The question here is which of 12 crystals that contain cobalt has a density of states near the Fermi level of 0.96 states/eV per atom, within 0.03 states/eV per atom. We calculate the density of states near the Fermi level one candidate at a time, with PBEsol in Quantum ESPRESSO. Structure relaxation was done in an earlier step, using PBE.

The table below lists the mean atomic mass of each candidate, which is already known.

| candidate | mean atomic mass (u) |
|---|---|
| Co2NiPd (Pmm2) | 70.7 |
| Co3RuSi3Ge (R3) | 54.3 |
| CoPt (CsCl type) | 127.0 |
| CoNiSi4 (R-3m) | 38.3 |
| Y2AlCo2As (P4mm) | 66.3 |
| Ba2CoMoO6 (Fm-3m) | 52.6 |
| Fe2Co3Ni3 (P4mm) | 58.1 |
| CoCuAg2 (R3m) | 84.6 |
| TiCo2Pd (P4mm) | 68.0 |
| BaCoCO2 (P4/mmm) | 48.1 |
| Co2SiGe (Pmc2_1) | 54.6 |
| CoNi3Si2Ge2 (Pm) | 54.6 |

Earlier results for crystals that contain cobalt show that those with a higher mean atomic mass mostly have a higher density of states near the Fermi level. This guides which candidate to try next.

The first candidate is CoNiSi4, and its density of states near the Fermi level comes out at 0.19 states/eV per atom. The result is below the target. Next is CoCuAg2, whose mean atomic mass is higher at 84.6 u, and it comes out at 0.79 states/eV per atom. Below target. Going to a higher mean atomic mass, we calculate CoPt (127.0 u) and get 1.73 states/eV per atom. The search ends here without a match. Based on the results so far and the rule that guided the search, the wanted crystal should have a mean atomic mass between 84.6 u and 127.0 u, but none of the untried candidates falls in that range. The closest result came from CoCuAg2, at 0.79 states/eV per atom.